## Matching a target shear modulus within a set of crystals of four elements

The target is a shear modulus of 52 GPa ± 3 GPa. Among 13 crystals of four elements, candidates are calculated one by one using SevenNet-l3i5 (SevenNet 0.13.0).

The mean nearest-neighbour distance of the candidates, known from previous calculations, is listed below.

\begin{tabular}{lrr}
\hline
candidate & structure & mean nearest-neighbour distance (Å) \\
\hline
SrZrNi4Si4 & P4mm & 2.4227 \\
BaCaHf2O6 & Pm & 2.1782 \\
Ba2CaTa3O9 & P-3m1 & 2.2111 \\
MgScGaO4 & R3m & 1.9909 \\
Y2TiAlO6 & P4/mmm & 2.0250 \\
Na2TaNbO6 & P4/m & 2.1080 \\
Nb4TlO5F & P4/mmm & 2.2083 \\
Al8NiCuW2 & P4/mmm & 2.5636 \\
ZrTiMo2C4 & C2/m & 2.1622 \\
MgZnCdSe3 & P3m1 & 2.5616 \\
Cs4PtRuF12 & P-3m1 & 2.2417 \\
NiCu2PdSn4 & P-3m1 & 2.6073 \\
ZrHfGe2O8 & C222 & 1.9540 \\
\hline
\end{tabular}

Candidates are ordered using a trend found earlier for crystals of four elements, in which a larger mean nearest-neighbour distance mostly goes with a lower shear modulus.

Initial candidate: Cs4PtRuF12, with 6 GPa. The last value lies below the target. Moving to a smaller mean nearest-neighbour distance, ZrHfGe2O8 (1.9540 Å) is calculated, and 53 GPa is obtained. As this result lies within tolerance of the target value, this crystal is the one sought.